### Strain along [0001] under uniaxial stress as a control on the density of In6WO12 (R-3)

Which strain along [0001] under uniaxial stress gives In6WO12 (R-3) a density of 7.468 g/cm³, within 0.005 g/cm³? We answer this with PET-OMAD-S calculations in UPET. Here the calculation accepts only a few settings, namely 0, +1.2, +2.4 and +3.6 %.

The first run, at 0 %, gives 7.529 g/cm³. So far the result is too high. We know that stretching a crystal usually lowers its density. This points us to +2.4 %, and the run there gives 7.468 g/cm³. We are now within the tolerance, so no further run is needed. The search takes two runs in total.